Target shortest interatomic distance for BP (zinc blende): search over the isotropic strain

The shortest interatomic distance of BP (zinc blende) is to be brought to 1.922 Å, within 0.005 Å, by choice of the isotropic strain. Runs at several settings are calculated with PBE in the unnamed plane-wave code. Only the settings -3.43, -2.49, -1.87, 0, +2.15 and +4.57 % can be used for the runs.

A first run at +2.15 % gives 2.012 Å. It is known that stretching the lattice lengthens the bonds. With the current value too high, the search was therefore moved to -1.87 %, which gave 1.933 Å. The linear estimate from the last two runs is about -2.43 %. At -2.49 %, the closest setting available, 1.921 Å is obtained. With this, the target of 1.922 Å is met within the tolerance, and the search is ended.